# A wanted shear modulus within a set of crystals that contain zinc

We have 11 crystals that contain zinc and want one with a shear modulus of 27.0 GPa, give or take 0.9 GPa. The shear modulus is calculated with PET-OMat-S, using UPET, for one crystal at a time. Before starting, it helps to look at what is already known. The volume per atom of each candidate has been calculated before and is given below.

| candidate | volume per atom (Å³) |
|---|---|
| Zn2Cd6Se5S3 (Cm) | 26.89 |
| Y3ZnTlAs3P (R3m) | 32.31 |
| Zn3PtTeSe3 (P4/mmm) | 20.12 |
| YZnCu (Imm2) | 18.95 |
| Zn3Cd3Te2Se2S2 (Pm) | 27.27 |
| Zn2HgTe2Se (P3m1) | 29.87 |
| ZnGeTe2 (P4/mmm) | 25.51 |
| Zn4Be2Te2Se3S (Cm) | 22.81 |
| Mn3ZnTe4 (P-43m) | 31.65 |
| ZnCuP (half-Heusler) | 15.22 |
| Zn4TeSeS2 (P-4m2) | 23.24 |

Earlier results for crystals that contain zinc suggest a trend: a larger volume per atom usually comes with a lower shear modulus. The choice of candidates follows this trend. The first candidate is Zn3PtTeSe3, and its shear modulus comes out as 32.0 GPa. The result is above the target, so the next candidate should have a larger volume per atom. We take Zn4TeSeS2, whose volume per atom is 23.24 Å³, and get 27.3 GPa. This crystal meets the target of 27.0 GPa within the tolerance, so it is the one we were looking for. The search took two runs.